From a set of 9 crystals that contain hafnium, a crystal with a degree of spin polarisation near the Fermi level of 48 %, within 3 %, is to be found by successive LDA calculations with SIESTA 5.4.2. The crystal structures were not relaxed in these calculations but taken from a prior relaxation with r2SCAN. The following table gives the mean atomic mass of each candidate, which is known in advance.

\begin{tabular}{lrr}
\hline
candidate & structure & mean atomic mass (u) \\
\hline
Sr2HfCrO6 & Fm-3m & 50 \\
HfFe2PbO6 & R32 & 59 \\
Hf4CrN5 & I4/m & 84 \\
HfNb2CrC4 & R3m & 58 \\
HfCoCu2Se4 & I-42m & 85 \\
Hf2ZnCuO6 & R3 & 58 \\
Hf2Cr3CN4 & R-3m & 58 \\
HfCoIrSi2 & Cmme & 97 \\
BaHfFe2O6 & R32 & 52 \\
\hline
\end{tabular}

Among crystals that contain hafnium, a lower degree of spin polarisation near the Fermi level has mostly been found together with a higher mean atomic mass in earlier work. The selection is guided accordingly.

Hf4CrN5 is calculated first and gives 20 %. Since this result is too low, a crystal with a lower mean atomic mass is selected next: HfFe2PbO6, with 59 u, which gives 43 %. The target is estimated at a mean atomic mass of about 54 u by a straight line through the last two points, and BaHfFe2O6, with 52 u, is the closest remaining choice. It gives 47 %. This crystal is therefore the one sought, and the search was ended after three runs.